We sought the share of Hf replaced by Zr at which the lattice parameter a of Hf6CN5 (C2/m) reaches 14.23 Å to within 0.01 Å, using PET-MAD-S 1.6 calculations in UPET 0.3.1. Runs are available at 0, 16.7, 66.7, 83.3 and 100 % and at no other settings.

An initial calculation at 16.7 % returned 14.08 Å. With the value too low and only one run available, the direction was uncertain, so a second calculation was carried out at 66.7 %. It gave 14.17 Å.

Since the step did not go far enough, the next point was taken beyond it, at 83.3 %, giving 14.20 Å. A linear estimate based on the last two runs places the target near 100 %. We therefore calculated at 100 %, the closest available setting, and obtained 14.24 Å. The result is within the tolerance, and no further runs were needed. In total the search took four runs.